At which share of S replaced by Se does the volume per atom of CaS (rock salt) come to 25.771 Å³, within 0.100 Å³? This is determined here by calculations with PET-MAD-S 1.6+D3(BJ), carried out in UPET. Only the settings 0, 25, 50, 75 and 100 % were available for the runs.

The search begins at 50 %, with a result of 24.227 Å³. This is too low, and a single run does not show which direction to go, so a second run is made at 25 %. It gives 23.505 Å³.

Turning back past the earlier setting, the next run at 100 % yields 25.722 Å³, as the previous step moved away from the target. This meets the target of 25.771 Å³ within the tolerance, so the search stops after three runs.